At what biaxial strain in the (001) plane does the density of TiN (rock salt) come to 5.45 g/cm³, within 0.01 g/cm³? To find out, calculations were run with PET-OMat-S in UPET. Calculations are available only at the settings -1.5, -0.75, 0, +0.75 and +1.5 %.

The initial run is made at 0 % and gives 5.34 g/cm³.

It is established that stretching a crystal usually lowers its density. Since the value so far is too low, the search moved to −1.5 %, where the calculation gave 5.45 g/cm³. This is close enough to the target of 5.45 g/cm³, and the search stops.